This entry records a search among 11 crystals that contain lutetium for a volume per atom of 11.863 Å³, within 0.600 Å³. I run LDA in GPAW for one candidate at a time. Below are the candidates with their known mean atomic mass.

| candidate | structure | mean atomic mass (u) |
|---|---|---|
| Lu2VPO8 | I-4m2 | 47 |
| LuZn | CsCl type | 120 |
| LuRu | CsCl type | 138 |
| CsLuS2 | R-3m | 93 |
| LuNiBi | half-Heusler | 148 |
| LuMgAlO4 | I4mm | 41 |
| LuZrHf2 | Pmm2 | 156 |
| LuIn2Bi2As | P-6m2 | 150 |
| LuAlO3 | R3c | 50 |
| LuVO4 | I4_1/amd | 48 |
| LuPd2Si2 | I4/mmm | 89 |

The choice is guided by earlier results for crystals that contain lutetium, where a higher mean atomic mass has mostly come with a larger volume per atom.

The first run, on CsLuS2, gives 25.765 Å³. To bring the value down I go to a lower mean atomic mass: LuMgAlO4 at 41 u gives 10.362 Å³. The last two results define a straight line that reaches the target at a mean atomic mass of about 46 u. Of the candidates not yet calculated, Lu2VPO8 (47 u) is closest, and its result is 11.683 Å³. This is the crystal I was looking for.